Finding the pressure at which In2AsP (P-4m2) reaches a wanted minimum direct gap

We look for the pressure at which In2AsP (P-4m2) has a minimum direct gap of 1.036 eV (to within 0.009 eV), using HSE06 in VASP. All structures had been relaxed with PBEsol before these calculations. Runs can be performed at 0, 0.5, 1 and 2 GPa, but not at any intermediate setting.

Our first run is at 0 GPa and gives 0.963 eV. A value that is too low at an end setting leaves only one direction open. Moving that way, we try 1 GPa next and find 1.054 eV. We narrow the range between 0 GPa and 1 GPa with a run at 0.5 GPa, which gives 1.009 eV. No available setting meets the tolerance. The neighbours 0.5 GPa and 1 GPa bracket the target of 1.036 eV, and 1 GPa comes closest at 1.054 eV. Linear interpolation puts the target near 0.80 GPa.